Which of 9 crystals that contain magnesium has a Young's modulus of 49 GPa, within 4 GPa? We calculate the Young's modulus with PET-OMAD-S in UPET 0.3.1, one candidate at a time.

Earlier calculations give the volume per atom of each candidate:

| candidate | structure | volume per atom (Å³) |
|---|---|---|
| MgCdSeS | P3m1 | 25.35 |
| MgAgN | Pnma | 12.98 |
| Mg3Sb2As2P2 | P-42m | 26.30 |
| MgCuS2 | C2/m | 17.04 |
| Li3Mg | Fm-3m | 19.91 |
| MgCl2 | Pnnm | 21.39 |
| CaMgGe2O6 | R-3 | 12.26 |
| Mg4TeSe2S | P3m1 | 26.82 |
| MgZn3HgS5 | R3m | 21.00 |

Earlier results for crystals that contain magnesium give a useful rule. A larger volume per atom mostly comes with a lower Young's modulus. So the volume per atom guides the choice.

The first candidate is CaMgGe2O6. Its Young's modulus comes out at 164 GPa. The result is above the target. Next: a crystal with a larger volume per atom, namely MgCdSeS (25.35 Å³). Result: 39 GPa. The result is below the target. Next: a crystal with a smaller volume per atom, namely MgCl2 (21.39 Å³). Result: 50 GPa. That matches the target. The search stops here.